This search looks among 10 crystals that contain oxygen for one with a band gap of 5.73 eV, within 0.20 eV. Candidates are calculated one by one with PBEsol in the unnamed code.

The following table lists the candidates with their mean atomic mass, known beforehand.

| candidate | structure | mean atomic mass (u) |
|---|---|---|
| Li2MnO3 | C2/m | 19.5 |
| In2CdO4 | spinel | 58.0 |
| IrO | NiAs type | 104.1 |
| AlOOH | Pnma | 15.0 |
| AlBiO3 | R3c | 56.8 |
| SiO2 | R32 | 20.0 |
| MgPb2TeO6 | Fm-3m | 66.2 |
| MnCuO2 | C2/m | 37.6 |
| GaO | R-3m | 42.9 |
| Hf2O | P6_3/mmc | 124.3 |

Among crystals that contain oxygen, a higher mean atomic mass mostly goes with a smaller band gap. This follows from earlier results and guides the search. Hf2O is the first candidate. It gives 0.00 eV. This is under the target. Next is MnCuO2, with a lower mean atomic mass of 37.6 u. The result is 0.00 eV. This is too low, so the next candidate has a lower mean atomic mass: AlOOH, with 15.0 u. It gives 5.87 eV. The result is close enough to the target of 5.73 eV. This crystal is the answer, found after three runs.